**Determination of the pressure at which CoPd3 (P4/mmm) attains a prescribed Fermi velocity**

Runs at different values of the pressure were performed with LDA in FLEUR in order to bring the Fermi velocity of CoPd3 (P4/mmm) to 3.70 ×10⁵ m/s, within 0.02 ×10⁵ m/s. The structures used here were obtained from a previous relaxation with PBEsol. Runs are possible at 0, 4, 8 and 16 GPa only, and no other settings were considered.

The first calculation, at 0 GPa, gives 1.99 ×10⁵ m/s. With the first run placed at the extreme setting and its value too low, all remaining candidates lay on one side. Of these, 4 GPa was calculated next and yielded 2.03 ×10⁵ m/s. The previous step went in the right direction but not far enough. The next calculation is therefore performed further on, at 8 GPa, and gives 3.70 ×10⁵ m/s. This is within the tolerance of the target, 3.70 ×10⁵ m/s, and the search was ended after three runs.